Which biaxial strain in the (0001) plane gives Al2O3 (R-3c) a density of 4.114 g/cm³, within 0.009 g/cm³? We answer this with rigid-ion Morse calculations in LAMMPS 22 Jul 2025. The answer has to come from a fixed set of settings, because runs are possible only at -1.6, -0.8, 0, +0.8 and +1.6 %.

The first run, at +1.6 %, gives 3.972 g/cm³.

The last value is too low, and stretching a crystal usually lowers its density. So we step to 0 %, where the calculation returns 4.061 g/cm³.

A linear estimate from the last two runs points to about -0.95 %. We run at -0.8 %, the closest setting we have, and get 4.108 g/cm³.

With this value inside the tolerance, the search is complete after three runs.